For CdTe (wurtzite), the question was which thickness of a film with (11-20) faces would bring the electron affinity to 3.966 eV, within 0.020 eV. Runs with PBEsol in VASP 6.6.1 were made to settle it. The available settings were 6.9, 9.2, 11.5 and 13.8 Å, and no calculations were made between or beyond them.

The first run, at 11.5 Å, gave 3.869 eV. As the first value was too low and its trend unknown, a second run was made at 6.9 Å, which gave 3.642 eV. The direction had been wrong. A run at 13.8 Å, on the other side, gave 3.966 eV. The result was close enough to 3.966 eV, within the tolerance, and the search stopped here.